Crystals of three elements: identification of a crystal with a target shear modulus

To identify a crystal with a shear modulus of 156.9 GPa (tolerance 5.0 GPa) among 10 crystals of three elements, candidates were calculated sequentially with PET-OMat-S in UPET.

Values of volume per atom for each candidate, from earlier calculations, are listed below.

```
candidate	volume per atom (Å³)
Ta3Nb4Ru7 (P4mm)	16.2
CdNi3N (Pm-3m)	11.4
TiIrSi2 (P2_1/m)	14.4
Nb2VSn (Ama2)	17.9
ZrTi2N3 (C2/c)	10.5
Co2RhW (P4/mmm)	12.6
Mn3Co3Pt2 (P-4m2)	12.7
CrNiB8 (C2/m)	7.5
PdWS4 (Imma)	20.4
SrCuSb (half-Heusler)	26.2
```

In earlier results for crystals of three elements, volume per atom and shear modulus mostly change in opposite directions. Candidates are chosen accordingly.

The first candidate is Nb2VSn. Its shear modulus comes out as 35.2 GPa.

Below target. Next is ZrTi2N3, with a smaller volume per atom (10.5 Å³). Result: 131.1 GPa.

Fitting a straight line to the last two points, the target corresponds to a volume per atom near 8.5 Å³. CrNiB8, at 7.5 Å³, is the nearest candidate left and yields 154.8 GPa.

The crystal therefore matches the target, and no further candidates are needed.